To find the biaxial strain in the (10-10) plane at which SeCO (R3m) had a minimum direct gap of 6.558 eV, within 0.004 eV, a series of GLLB-SC calculations was run in GPAW. The structures used here had previously been relaxed with HSE06+D3. Runs were possible at 0, +1.5, +3 and +4.5 % and at no intermediate or further settings.

A first run was made at 0 % and gave 6.492 eV.

Since the first run was at the limit of the range and gave too low a value, every remaining candidate lay on one side of it. The following run used +1.5 % and returned 6.556 eV.

This met the target within the tolerance, which concluded the search.